# Setting the volume per atom of C (diamond) by pressure

Which pressure gives C (diamond) a volume per atom of 5.58 Å³? A deviation of up to 0.01 Å³ is accepted. The volume per atom is calculated with r2SCAN in VASP. Only 0, 3, 6, 9 and 12 GPa are open to calculation.

A first calculation at 9 GPa gives 5.55 Å³.

Current value: too low. Because pressure lowers the volume per atom, we move to 6 GPa. Result: 5.58 Å³. This is within the tolerance. The search ends.